Aim of this series: pick out, from 9 crystals that contain magnesium, a crystal with a Young's modulus of 102.08 GPa within 8.00 GPa, calculating one candidate at a time with PET-OMat-S+D3(BJ) in UPET. The mean nearest-neighbour distance of each candidate was already known from earlier calculations:

```
candidate    structure  mean nearest-neighbour distance (Å)
Mg4Pb2I11Br         Pm                               2.9893
MgPb3I8           P2/m                               3.1026
Mg4Te2SeS           Pm                               2.5555
Mg3ZnO4         P4/mmm                               2.1063
Mg2SnBr6          C2/m                               2.7188
CaMgBr2Cl2          Cm                               2.6148
MgZn4Se4S          R3m                               2.4257
MgZn2Si3N6          Cm                               1.7809
Mg3PbSe4         P-43m                               2.6284
```

Previous results for crystals that contain magnesium had shown that the Young's modulus was mostly lower where the mean nearest-neighbour distance was larger. This was used to pick candidates.

First candidate: Mg4Te2SeS. Its Young's modulus came out as 33.29 GPa.

Below target, so the search went to Mg3ZnO4, whose mean nearest-neighbour distance of 2.1063 Å is smaller. Result: 270.11 GPa.

From a straight line through the last two points, the target lay at a mean nearest-neighbour distance of about 2.4250 Å. MgZn4Se4S, at 2.4257 Å, was the closest match left, and it gave 65.03 GPa.

Stopped the search after three runs. The results and the search rule placed the mean nearest-neighbour distance of the wanted crystal between 2.1063 Å and 2.4257 Å. No remaining candidate had a mean nearest-neighbour distance in that range. The closest was MgZn4Se4S, with 65.03 GPa.